The strain along [010] under uniaxial stress at which ZrHfTi2NbN5 (Imm2) reaches the wanted volume per atom

We looked for the strain along [010] under uniaxial stress that brings the volume per atom of ZrHfTi2NbN5 (Imm2) to 10.821 Å³, with a tolerance of 0.010 Å³, using r2SCAN in VASP 6.6.1. The runs were limited to -1, 0, +1 and +2 %, so no other settings were available to us.

At 0 %, the result is 10.751 Å³. Since stretching a crystal usually gives it more volume and our value was too low, it made sense to try +2 % next. That run gave 10.894 Å³.

Following a straight line through the two latest points, the target should be at roughly +1.0 %. At +1 %, the closest setting available, we get 10.822 Å³. That is within the tolerance, so the search stops here.